Runs with MACE-MPA-0 in MACE 0.3.16 were carried out on LiC (Immm) to find the biaxial strain in the (001) plane that gives a volume per atom of 11.895 Å³, within 0.030 Å³. Calculations can be carried out only at the following settings: 0, +1.5, +3 and +4.5 %.

A first run was made at 0 %, giving 11.679 Å³. It is known that stretching a crystal usually gives it more volume. As the current value is too low, +3 % is chosen for the next run, and a value of 12.103 Å³ is obtained. A linear estimate from the last two runs places the target near +1.5 %. The closest available setting is +1.5 %, where 11.886 Å³ was obtained. The tolerance is met, so the search is ended here.

For reference, the runs are tabulated below in the sequence in which they were performed.

| strain (%) | volume per atom (Å³) |
|---|---|
| 0 | 11.679 |
| 3 | 12.103 |
| 1.5 | 11.886 |